**Matching the density of states near the Fermi level of NbSbTe4 (single layer) to a target through the strain along the line at right angles to a shortest lattice vector under uniaxial stress**

Using GPAW 26.7.0 with local orbitals and LDA, we sought the strain along the line at right angles to a shortest lattice vector under uniaxial stress at which the density of states near the Fermi level of NbSbTe4 (single layer) comes to 0.61 states/eV per atom, with a tolerance of 0.01 states/eV per atom. Prior to these runs, each structure was relaxed with PBEsol. Runs are available only at 0, +1, +2 and +3 %.

The run at +3 % comes first and gives 0.69 states/eV per atom. Since the first run was already at an end of the range and came out too high, all remaining settings lie on one side. +2 % is next and gives 0.66 states/eV per atom. A linear estimate from the last two runs puts the target at about +0.3 %, so we run the closest setting, 0 %, and get 0.58 states/eV per atom. From a straight line through the last two runs, the estimate is +0.8 %. The run at +1 %, nearest to it, gives 0.62 states/eV per atom. That matches 0.61 states/eV per atom within tolerance, so the search stops here, after four runs.